Exercise: which of 14 crystals of space group I-4m2 has an elastic constant C12 of 91.05 GPa, within 4.00 GPa? The elastic constant C12 is calculated with LDA in VASP, one candidate at a time. From earlier calculations, each candidate has a known formation energy. The table gives them.

```
candidate   formation energy (eV/atom)
ZrHfSiGeO8                      -3.291
Al3As2P                         -0.506
TaAl2Ni                         -0.222
Al3Sb2As                        -0.220
ScTaO4                          -3.559
ZrHfGe2O8                       -2.987
ScTaSi2O8                       -3.377
Zn3Te2Se                        -0.463
SiGe9                            0.009
Al5SbAs2P2                      -0.420
TaNbB2O8                        -3.101
In3As2P                         -0.203
GaIn2P3                         -0.262
HfSiO4                          -3.371
```

Among crystals of space group I-4m2, a higher formation energy mostly goes with a lower elastic constant C12. This is known from earlier results, and it guides our choice. We start with In3As2P. The result is 30.56 GPa. Too low. We move to a lower formation energy and choose ZrHfGe2O8 (-2.987 eV/atom). This gives 88.38 GPa. This crystal is the one we were looking for.